**Looking through films with (11-20) faces that contain phosphorus for a given electron affinity**

The goal is an electron affinity of 3.75 eV, within 0.03 eV, found among 12 films with (11-20) faces that contain phosphorus. The electron affinity of each candidate is calculated in turn with PBE in VASP.

For reference, the table below gives the band gap of the candidates, taken from earlier calculations.

| candidate | crystal structure | film | band gap (eV) |
|---|---|---|---|
| AlGa2In2P5(11-20) | R3m | 4.0 Å | 1.958 |
| Ga2In3As4P(11-20) | R3m | 4.2 Å | 1.571 |
| Ga2BiP(11-20) | R3m | 8.4 Å | 0.655 |
| Al3AsP2(11-20) | P3m1 | 3.9 Å | 2.161 |
| Ga2SbP(11-20) | P3m1 | 4.1 Å | 1.548 |
| Al2In3As4P(11-20) | R3m | 8.4 Å | 1.181 |
| AlIn4P5(11-20) | R3m | 8.3 Å | 1.413 |
| AlBPN(11-20) | P3m1 | 9.5 Å | 1.596 |
| AlIn4As4P(11-20) | R3m | 4.3 Å | 1.697 |
| AlGa2SbP2(11-20) | P3m1 | 8.1 Å | 0.982 |
| Ga2PN(11-20) | P3m1 | 7.1 Å | 1.043 |
| Al5AsP4(11-20) | R3m | 7.9 Å | 1.334 |

Earlier results for films with (11-20) faces that contain phosphorus show that those with a larger band gap mostly have a smaller electron affinity. We use this to choose the next candidate.

We start with AlBPN(11-20) and get 3.44 eV. That is too low, so next is a crystal with a smaller band gap. This is Al2In3As4P(11-20), at 1.181 eV, and it gives 3.96 eV. The linear estimate is a band gap of about 1.349 eV. Al5AsP4(11-20), whose band gap is 1.334 eV, comes nearest and gives 4.32 eV. With Al5AsP4(11-20) the result moved further from the target, so the band gap is only a rough guide. We continue. Since the result is too high, we turn to Ga2In3As4P(11-20), which has a larger band gap (1.571 eV). It gives 3.65 eV. Drawing a straight line through the last two results, the target should lie near a band gap of 1.536 eV. The closest remaining candidate is Ga2SbP(11-20) (1.548 eV), which gave 3.77 eV. This is the one. No further candidates are needed.